# Elastic constant C44 screening of crystals that contain tin

Among 14 crystals that contain tin, we look for one whose elastic constant C44 equals 46.5 GPa within 2.0 GPa. MACE 0.3.16 calculates the elastic constant C44 at the MACE-MPA-0 level for one candidate at a time.

We already know the mean nearest-neighbour distance of each candidate from earlier calculations, listed here.

| candidate | structure | mean nearest-neighbour distance (Å) |
|---|---|---|
| Si20Sn3C | P3m1 | 2.312 |
| SnPb6Se7 | I4/mmm | 3.082 |
| Sn4SeS7 | R3m | 2.605 |
| Ag2Pd7Sn3 | P3m1 | 2.761 |
| BaZrHfSnO6 | R3m | 2.170 |
| AgAu2Sn3 | P-6m2 | 2.865 |
| Ni4Si3Sn | R3 | 2.368 |
| CuAuSn2 | P-6m2 | 2.685 |
| ZrHfSn2O8 | P-4m2 | 2.078 |
| Cs2SnI6 | Fm-3m | 3.218 |
| Ge5Sn2Pb3 | I-4m2 | 2.704 |
| Mg4SiSnO8 | I-4 | 1.857 |
| LiNi2Sn | Heusler | 2.596 |
| RbSn2As3O12 | R-3 | 1.822 |

Among crystals that contain tin, those with a larger mean nearest-neighbour distance mostly have a lower elastic constant C44, according to earlier results. We use this to choose the next candidate.

Starting with Si20Sn3C, we obtain 33.2 GPa.

The result falls short of the target. We move to a smaller mean nearest-neighbour distance and take ZrHfSn2O8 (2.078 Å), which yields 16.0 GPa.

The value for ZrHfSn2O8 goes the wrong way despite its mean nearest-neighbour distance. The rule of thumb has limits, and the search carries on. To raise the value, we pick a crystal with a smaller mean nearest-neighbour distance, RbSn2As3O12 at 1.822 Å. It gives 45.4 GPa.

This crystal satisfies the target of 46.5 GPa within the tolerance, and the search closes after three runs.